### The band gap of Cs2O (R-3m) and the pressure needed to reach a given value

For Cs2O (R-3m), we look for the pressure that brings the band gap to 1.1 eV, allowing a deviation of 0.1 eV, and we do so by running RPBE calculations in PySCF. All crystal structures had first been relaxed with r2SCAN, and the calculations were then carried out on those structures. Here the choice is limited: a run can be performed at 0, 2, 4 and 6 GPa, and at no other setting.

At 2 GPa, the first calculation gives a value of 1.7 eV. This is too high, and a single run does not tell us which way to move, so we make a second run at 6 GPa. It gives 2.3 eV. The direction was wrong, so we move to the other side, to 0 GPa, and find 1.1 eV. That falls within the tolerance, so no further runs are needed, and the search is complete after three runs.